# The pressure at which LiGaTe2 (I-42d) attains a chosen density

We next determine the pressure that gives LiGaTe2 (I-42d) a density of 4.92 g/cm³, within 0.03 g/cm³, through a series of PBEsol calculations in ABINIT. Runs are available at 0, 0.5, 1 and 2 GPa and at no other settings.

At 2 GPa, the starting point, the result is 4.98 g/cm³. The value so far is too high. Since pressure raises the density, the next run moved to 0.5 GPa, which gave 4.77 g/cm³. The target lies between the results at 0.5 GPa and 2 GPa, so we ran next at 1 GPa, between the two. It gives 4.84 g/cm³. We could not find a setting within the tolerance of the target. The neighbouring settings 1 GPa and 2 GPa give results on either side of 4.92 g/cm³, and 2 GPa is the closer one at 4.98 g/cm³. A linear estimate between them reaches the target near 1.57 GPa.